Matching a target minimum direct gap within crystals that contain germanium

Aim: among 12 crystals that contain germanium, find one with a minimum direct gap of 1.120 eV, within 0.200 eV. Candidates are calculated one by one with mBJ in VASP 6.6.1. Relaxation of the structures was done earlier with PBEsol, not with the method used here. Already known for all candidates is the mean atomic mass:

```
candidate           mean atomic mass (u)
Mg2SiGeN4 (Pc)                        26
Zr2GeO6 (C2)                          39
Si3GeAs4SeO (P1)                      55
SiGe3 (Cm)                            61
TiGeO4 (Cmmm)                         31
TiGe2SnO6 (P4/mmm)                    41
GeSiC2 (P-4m2)                        31
In2Cd3GeO8 (Cm)                       55
Si3GeO8 (P3)                          24
HfSiGeSnO8 (I-4m2)                    44
Si2Ge3SnN8 (C2)                       36
Hf2SiGeO8 (I-4m2)                     49
```

Earlier results for crystals that contain germanium show that a higher mean atomic mass mostly goes with a smaller minimum direct gap, which guides the choice.

Starting with Zr2GeO6, the calculated minimum direct gap is 5.525 eV. The result is too high. Next comes SiGe3, whose mean atomic mass is higher (61 u). It gives 1.121 eV. That matches the target of 1.120 eV, so this is the crystal sought, found after two runs.